Adjusting the minimum direct gap of GeSe (R3m) by thickness of a film with (11-20) faces

Using PBE in GPAW 26.7.0, we look for the thickness of a film with (11-20) faces at which GeSe (R3m) reaches a minimum direct gap of 0.738 eV, allowing a deviation of 0.030 eV. Before these calculations, the structures were relaxed with a different method, PBEsol. Runs exist for 3.9, 7.8, 11.7 and 15.7 Å and for no other settings, so the question has to be answered on this grid.

Our first run is at 3.9 Å. It gives 1.230 eV. Since the first run, made at the end of the range, gave a value that was too high, every setting that could lower it lies on the same side. We take 11.7 Å next and find 0.744 eV. Since this lies within the tolerance, no further runs are needed. In total the search took two runs.